At which biaxial strain in the (0001) plane does the band gap of W2SeS3 (P-3m1) reach 1.12 eV, within 0.03 eV? This is answered by calculations with GFN1-xTB in tblite. Only the settings -1.2, 0, +1.2 and +2.4 % can be computed.

The first run, at +1.2 %, gives 1.21 eV. The target is lower than this. A second run, at +2.4 %, is needed to see in which direction to proceed, and it gives 1.05 eV. Results for the neighbouring settings +1.2 % and +2.4 % enclose the target of 1.12 eV, but no available setting lies within the tolerance. The best result is that of +2.4 %: 1.05 eV. A linear estimate places the target at about +1.9 %.